Dependence of the elastic constant C13 of Ga2AsP (P-4m2) on the biaxial strain in the (001) plane

The question is at which biaxial strain in the (001) plane the elastic constant C13 of Ga2AsP (P-4m2) reaches 55.0 GPa, within 0.4 GPa. Calculations with PBEsol in Quantum ESPRESSO provide the answer. Only the settings -3, -2, -1 and 0 % can be examined, as the runs are restricted to these values.

At -3 %, the initial run yields 63.3 GPa.

With the first run placed at one end of the range of settings and its result too high, the remaining candidates all lay on one side, and the following run, at -2 %, gave 59.9 GPa.

A linear estimate based on the two most recent runs places the target near -0.6 %, so the next calculation is made at -1 %, the closest available setting. It yields 57.5 GPa.

From the last two runs, a linear estimate puts the target at roughly 0.0 %. The closest setting that can be used is 0 %, where the value is 55.1 GPa.

This is close enough to the target of 55.0 GPa, and the search ended after four runs.

A summary of every run described above, listed in chronological order, is provided in the table below.

```json
[
  {"strain (%)": -3, "C13 (GPa)": 63.3},
  {"strain (%)": -2, "C13 (GPa)": 59.9},
  {"strain (%)": -1, "C13 (GPa)": 57.5},
  {"strain (%)": 0, "C13 (GPa)": 55.1}
]
```